## The volume per atom of NbAlO4 (P-4m2) as a function of pressure: locating a target value

At what pressure does the volume per atom of NbAlO4 (P-4m2) reach 9.73 Å³, to within 0.04 Å³? We answer this with PBEsol calculations in Quantum ESPRESSO. Calculations are available only at 0, 5, 10 and 20 GPa, so the answer has to be one of these settings.

Starting at 5 GPa, we find 9.51 Å³. Because pressure lowers the volume per atom and the current value is too low, the search moves to 0 GPa. The result there is 9.75 Å³. That is close enough to 9.73 Å³, and the search stops after two runs. If we interpolate between the runs, we find that precisely 9.73 Å³ corresponds to about 0.42 GPa.